The question is at which pressure the mean nearest-neighbour distance of KHF2 (I4/mcm) reaches 1.4942 Å, within 0.0040 Å. Calculations with PET-OMAD-S in UPET answer it. The only settings that can be computed are 0, 4, 8 and 16 GPa.

The first run is at 0 GPa. It gives 1.5458 Å. The last value was too high. It is known that pressure usually brings the atoms closer together. We therefore try 4 GPa. With this setting the result is 1.5139 Å.

A straight line through the last two runs reaches the target at about 6.5 GPa. The nearest available setting is 8 GPa. It gives 1.4929 Å. The result lies within the tolerance. The search took three runs in total.